In this example, the question is at which strain along [001] under uniaxial stress the uniaxial stress of Mn2ZnAl (P4/mmm) reaches −1.415 GPa, within 0.200 GPa. To answer it, we run calculations with PET-OMat-S in UPET 0.3.1. For this question, the allowed settings are -1.6, -0.8, +0.8 and +1.6 %. A run at any other setting is not possible.

The first calculation, at +1.6 %, gives 1.404 GPa. So far the value is too high. Since more stretching needs more tensile stress, the next setting should lie on the side this points to, so we try −0.8 %. It gives −1.380 GPa. That is within the tolerance of the target, so the search is finished.